### Adjusting biaxial strain in the (0001) plane to reach a chosen minimum direct gap in ZnSe (wurtzite)

Goal: a minimum direct gap of 1.00 eV (tolerance 0.01 eV) for ZnSe (wurtzite), by adjusting the biaxial strain in the (0001) plane. Method: PBE in GPAW 26.7.0. Calculations can be carried out at 0, +1, +2 and +3 % and at no other setting.

At +2 %, the first result was 1.09 eV. The value is above the target. To find the direction, I tried +3 %, which gave 1.00 eV. The result lies within the tolerance of the target, so no further runs are needed.